### Tuning the effective hole mass of ScAl3O6 (Cm) by biaxial strain in the (100) plane

This section reports on a search for the biaxial strain in the (100) plane at which ScAl3O6 (Cm) attains an effective hole mass of 4.5 mₑ, with a tolerance of 0.1 mₑ. All runs use PBEsol in GPAW 26.7.0. The runs are restricted to 0, +1.2, +2.4 and +3.6 %, and no other settings are available.

The initial run was made at +2.4 % and produced 4.3 mₑ. To determine the direction of change, given that the value is too low, a second run was made at +1.2 %. It produced 4.1 mₑ. A linear estimate from the last two results places the target at about +3.6 %. The run was made at +3.6 %, the closest setting available, and yielded 4.5 mₑ. This lies within the tolerance of the target, and the search is concluded after three runs.